optB88-vdW calculations in VASP locate the biaxial strain in the (0001) plane that gives NbFeS4 (P-6m2) a maximum atomic spin moment of 1.31 μB, within 0.01 μB. These calculations use structures previously relaxed with PBE+D3(BJ). We can run calculations only at -1.5, -0.75, 0, +0.75 and +1.5 %.

The first run, at 0 %, gives 1.35 μB.

The value exceeds the target. A single run gives no direction, so we try +1.5 % next and get 1.46 μB.

A straight line through the last two runs reaches the target at about -0.55 %. The nearest available setting is -0.75 %, which gives 1.31 μB.

This lies within the tolerance around the target of 1.31 μB, so the search stops after three runs.